TaAgW3 (Cm): vary strain along [001] under uniaxial stress until the density is 17.296 g/cm³ (tolerance 0.020 g/cm³). Calculated with PBEsol using VASP 6.6.1. Runs are available only at -2, -1, 0, +1 and +2 %.

Start at 0 %. Result: 17.232 g/cm³.

-2 % was chosen next because stretching a crystal usually lowers its density and the value so far is too low. It gives 17.386 g/cm³.

A line through the last two results gives about -0.8 %. Nearest setting is -1 %, result 17.308 g/cm³.

The result is close enough to 17.296 g/cm³. Search ends.